We look for the strain along [001] under uniaxial stress at which the volume per atom of AlGa2Sb3 (Pm) equals 30.464 Å³, allowing a tolerance of 0.030 Å³. The answer comes from calculations with PET-OMat-S in UPET 0.3.1. Calculations are available only at the following settings: -1, 0, +1 and +2 %.

The first run, at 0 %, gives 30.093 Å³. Because stretching a crystal usually gives it more volume, a result that is too low tells us which side to search on. The next run uses +2 % and gives 30.483 Å³. Since this lies within the tolerance, the search is finished. Between the calculated points, an interpolation places exactly 30.464 Å³ at roughly +1.90 %.